For InCuO2 (R-3m), the aim is a band gap of 0.39 eV, within 0.01 eV. The question is what strain along [0001] under uniaxial stress gets there, and PBE calculations in Quantum ESPRESSO 7.5 answer it. The calculations can only be run at a fixed set of settings: -3, -2, -1 and 0 %.

A first calculation is made at 0 %. It returns 0.28 eV.

With the first run at a limit of the range and its value too low, the remaining candidates all lie on one side. Trying -1 % next gives 0.34 eV.

Drawing a straight line through the last two results points to roughly -1.8 %. The closest setting on offer, -2 %, yields 0.39 eV.

That is within the tolerance, so the search ends after three runs.